The question is which of 13 crystals of space group P-6m2 reaches a shear modulus of 16 GPa, with a tolerance of 4 GPa. SevenNet-0 calculations in SevenNet 0.13.0 test one candidate at a time. From earlier calculations, the mean nearest-neighbour distance of every candidate is already known.

```
candidate	mean nearest-neighbour distance (Å)
NbCo6Mo	2.488
Sc4HgPb	2.993
TaWCN	2.211
LaGaIn	2.947
HfTiN2	2.193
NbNi6Mo	2.532
NbIr6Mo	2.724
YFePt4	2.703
Zr3Hf4Al	3.099
ZnSiN2	1.968
NbRh6Mo	2.723
Zr4AlPb	2.906
Ta2VN3	2.191
```

The choice rests on earlier results for crystals of space group P-6m2, in which a larger mean nearest-neighbour distance mostly comes with a lower shear modulus.

NbCo6Mo comes first. Its shear modulus is 52 GPa. That lies above the target. Choosing a larger mean nearest-neighbour distance leads to NbIr6Mo, at 2.724 Å, which gives 74 GPa. Against expectation, the value for NbIr6Mo moves off target. Other factors besides mean nearest-neighbour distance play a part, and the search goes on. Since the value is too high, Zr3Hf4Al follows, with its larger mean nearest-neighbour distance of 3.099 Å. The result is 13 GPa. That meets the target: Zr3Hf4Al, with 13 GPa, found in three runs.